### On the pressure required for a given change in volume per atom of Au (fcc)

Calculations with PBEsol, performed in VASP, are used to determine the pressure at which Au (fcc) attains a change in volume per atom of -2.18 %, to within 0.20 %. The set of settings at which calculations were possible is limited to 4, 8, 12 and 16 GPa.

The starting point is 8 GPa, for which the calculation returns -3.96 %. Being too low, the first value calls for a second run, since the appropriate direction cannot be inferred from one result. At 12 GPa, the value is -5.60 %.

On a linear estimate from the last two points, the target should be reached at roughly 3.7 GPa. At 4 GPa, the nearest setting available, the calculation gives -2.11 %. This lies within the tolerance around the target of -2.18 %, and the search ends after three runs.